Aim: among 9 crystals of two elements, find one with a mean nearest-neighbour distance of 3.043 Å, within 0.020 Å. Candidates are calculated one by one with PBEsol in VASP 6.6.1.

Already known for all candidates is the mean atomic mass:

<table>
<tr><th>candidate</th><th>structure</th><th>mean atomic mass (u)</th></tr>
<tr><td>ZrP</td><td>rock salt</td><td>61</td></tr>
<tr><td>TaFe3</td><td>Fm-3m</td><td>87</td></tr>
<tr><td>Si3Sb4</td><td>P6_3</td><td>82</td></tr>
<tr><td>CoP4</td><td>Immm</td><td>37</td></tr>
<tr><td>TaFe</td><td>CsCl type</td><td>118</td></tr>
<tr><td>BaIn4</td><td>I4/mmm</td><td>119</td></tr>
<tr><td>AgSn2</td><td>P6/mmm</td><td>115</td></tr>
<tr><td>NaIn2</td><td>I4/mmm</td><td>84</td></tr>
<tr><td>PbBr2</td><td>Pnma</td><td>122</td></tr>
</table>

The choice is guided by earlier results for crystals of two elements: a higher mean atomic mass has mostly come with a larger mean nearest-neighbour distance. The search starts with AgSn2, which gives 2.998 Å. Since the result falls short of the target, the next candidate is chosen with a higher mean atomic mass. This is BaIn4, with a mean atomic mass of 119 u, and its calculation yields 3.047 Å. This crystal fits the target, so the search stops here.